**Searching crystals of space group C2/m for a chosen formation energy**

The aim is to find, among 11 crystals of space group C2/m, one with a formation energy of −1.382 eV/atom, within 0.080 eV/atom. Candidates are calculated one after another with MACE-MPA-0 in MACE. Known values of the mean nearest-neighbour distance, from earlier calculations, are listed for each candidate below.

```
candidate   mean nearest-neighbour distance (Å)
YSc2Cu3O6                                 1.930
ZrGe3O8                                   1.934
CaHfPd4P4                                 2.416
Co5Pd2                                    2.483
Hf4Al6CuAu                                2.721
CuAu3Sn4                                  2.760
HfGe3O8                                   1.928
TiGe3O8                                   1.909
Zn2NiPt3                                  2.649
HfCdCu2O4                                 1.927
ScBN2                                     1.644
```

In crystals of space group C2/m, as earlier results show, the formation energy mostly rises with the mean nearest-neighbour distance: a larger mean nearest-neighbour distance goes with a higher formation energy. This guides the search. First comes CuAu3Sn4, with a formation energy of −0.148 eV/atom. Since the value is too high, CaHfPd4P4 is chosen next for its smaller mean nearest-neighbour distance, 2.416 Å. It gives −0.717 eV/atom. The last two results, on a straight line, point to a mean nearest-neighbour distance of about 2.014 Å. Among those left, ZrGe3O8 is closest with 1.934 Å. Its result is −2.138 eV/atom. The search ends without a match. Based on the results so far and the rule that guided the search, the wanted crystal should have a mean nearest-neighbour distance between 1.934 Å and 2.416 Å. None of the untried candidates falls in that range. The closest result was that of CaHfPd4P4, at −0.717 eV/atom.